### Screening crystals that contain tin for a target band gap

Among 9 crystals that contain tin, we look for one with a band gap of 0.803 eV within 0.100 eV, calculating candidates one at a time with PBEsol in VASP.

From earlier calculations, the candidates have the following mean nearest-neighbour distances.

| candidate | mean nearest-neighbour distance (Å) |
|---|---|
| Be2GeSnP4 (I-4) | 2.2250 |
| Sn3PbSe8 (Cmmm) | 2.6819 |
| Hf3SnO8 (P3m1) | 1.9282 |
| GaAuSnS4 (I-4) | 2.3379 |
| MgSnTe2 (R-3m) | 3.0235 |
| MgGaInSnN4 (Pm) | 2.0193 |
| KScSn2O6 (Pmm2) | 2.0768 |
| Sn2NO (R-3m) | 2.4556 |
| Sr2ZrSnO6 (P4/mbm) | 2.1693 |

For crystals that contain tin, earlier results indicate that the band gap is mostly smaller where the mean nearest-neighbour distance is larger. This guides the choice. For the first candidate, KScSn2O6, the band gap is 1.575 eV. Too high. The next candidate has a larger mean nearest-neighbour distance: Be2GeSnP4, at 2.2250 Å, gives 0.762 eV. This crystal matches the target of 0.803 eV within tolerance and is the one sought, found after two runs.